Question: at which share of Y replaced by Ga does the volume per atom of Y2O3 (R-3c) reach 9.93 Å³, within 0.20 Å³? Calculations with SevenNet-l3i5 in SevenNet answer it. Runs are possible only at 0, 25, 50, 75 and 100 %.

We start at 0 % and get 14.96 Å³. The first run uses the setting at one end of the range and gives a value that is too high. Only settings on one side remain, so 50 % comes next. It gives 11.78 Å³.

A straight line through the last two results puts the target at roughly 79 %. At 75 %, the nearest setting available, the value is 11.12 Å³. The last step helped but did not go far enough. We push on to 100 %, which gives 10.07 Å³. At 100 %, with 10.07 Å³, the target of 9.93 Å³ is met. The search takes four runs.

The following table gives every run, in the order it was made.

```json
[
  {"share replaced (%)": 0, "volume per atom (Å³)": 14.96},
  {"share replaced (%)": 50, "volume per atom (Å³)": 11.78},
  {"share replaced (%)": 75, "volume per atom (Å³)": 11.12},
  {"share replaced (%)": 100, "volume per atom (Å³)": 10.07}
]
```